Searching among gallium-doped crystals for a prescribed substitution energy

Using SevenNet-l3i5 in SevenNet, we calculate the substitution energy of 11 gallium-doped crystals in sequence until one reaches 0.58 eV within 0.04 eV. For each candidate, the change in volume per atom is known from earlier calculations and is listed below.

```
candidate,crystal structure,defect,change in volume (%)
Zn3Al2S6,R3,"Ga-doped, cell of 33 atoms",0.32
Nb3Al5,Pmmm,"Ga-doped, cell of 32 atoms",-0.06
YAl3,P6_3/mmc,"Ga-doped, cell of 24 atoms",-0.42
LiPd7,Fm-3m,"Ga-doped, cell of 32 atoms",0.09
Sc3Ta3Al2N2,Amm2,"Ga-doped, cell of 30 atoms",-0.48
CdCu2SiS4,Pmn2_1,"Ga-doped, cell of 32 atoms",1.30
YSi2,I4_1/amd,"Ga-doped, cell of 54 atoms",0.14
Al2Ni12BiSb,Fmm2,"Ga-doped, cell of 32 atoms",0.14
Zn3CdSeS3,R3m,"Ga-doped, cell of 32 atoms",-1.27
Mg2GeSnO6,R3,"Ga-doped, cell of 40 atoms",0.77
TiTaSi4,F222,"Ga-doped, cell of 36 atoms",0.54
```

For gallium-doped crystals, a higher substitution energy has mostly been found together with a larger change in volume per atom, and the selection relies on this. Starting with Ga-doped Al2Ni12BiSb, we obtain a substitution energy of 0.51 eV. The result falls short of the target. We turn to Ga-doped Zn3Al2S6, whose change in volume per atom is larger at 0.32 %, and obtain 0.59 eV. This crystal meets the target of 0.58 eV within the tolerance, so the search stops here.